Volume per atom of Mg2FeH6 (Fm-3m) as a function of pressure

The aim is to find the pressure at which Mg2FeH6 (Fm-3m) has a volume per atom of 6.86 Å³ to within 0.04 Å³. Each run is a PBEsol calculation in the unnamed plane-wave code. No settings other than -2, 0, 0.3, 0.7, 1.5, 3, 5, 7.5 and 10 GPa can be run.

We start at 0 GPa and obtain 7.09 Å³. The current value is too high. It is known that pressure lowers the volume per atom. Accordingly, 1.5 GPa comes next and yields 6.97 Å³. By a linear estimate, the target lies at about 2.87 GPa. The next run uses 3 GPa, the nearest available, and gives 6.86 Å³. The tolerance is met, and the search concludes.